### Matching a target mean nearest-neighbour distance in InN (rock salt) by varying the thickness of a film with (001) faces

Which thickness of a film with (001) faces gives InN (rock salt) a mean nearest-neighbour distance of 2.3396 Å, within 0.0002 Å? To find out, we ran MACE-MPA-0 calculations in MACE at several settings. The available settings for this search are 7.1, 9.4, 11.8 and 14.1 Å, so the answer has to be taken from these alone.

We begin at 9.4 Å, which yields 2.3391 Å. This is too low, and a single run does not show which way to go. A second run at 11.8 Å gives 2.3388 Å.

The last step went the wrong way, so the next run is at 7.1 Å, on the other side. It gives 2.3396 Å. This is within the tolerance of the target, so the search ends here.